**Selecting among crystals of the NiAs type by Debye temperature**

The goal is a Debye temperature of 229 K, within 10 K, and the candidates are 14 crystals of the NiAs type. Calculations with PBEsol in the unnamed plane-wave code are done for one candidate at a time. For each candidate, the mean atomic mass is already known and is given in the following table.

```
candidate  mean atomic mass (u)
PdPb                      156.8
AlAg                       67.4
AlI                        76.9
PtSb                      158.4
ZrSi                       59.7
LaI                       132.9
ScSe                       62.0
AuSn                      157.8
NiGe                       65.7
NiSb                       90.2
SrO                        51.8
AlRh                       64.9
SmY                       119.6
MoP                        63.5
```

For crystals of the NiAs type, earlier results indicate that the Debye temperature is mostly lower where the mean atomic mass is higher. The choice of candidates follows this trend.

The search begins with PdPb. Its Debye temperature is 176 K.

Since the value is too low, the next choice is LaI, with a lower mean atomic mass of 132.9 u. The result is 235 K.

This is the crystal the search was looking for.